RbLiTa2O6 (Fm-3m): change in volume per atom against pressure

Which pressure gives RbLiTa2O6 (Fm-3m) a change in volume per atom of −4.599 %, within 0.200 %? This is found by calculation, with PET-OMat-S in UPET. The choice is restricted to 2.5, 5, 7.5 and 10 GPa.

Starting at 7.5 GPa, the value comes out at −3.592 %.

The value is above the target. With only one run the direction is unclear, so 10 GPa is tried next, giving −4.639 %. This is close enough, and the search ends.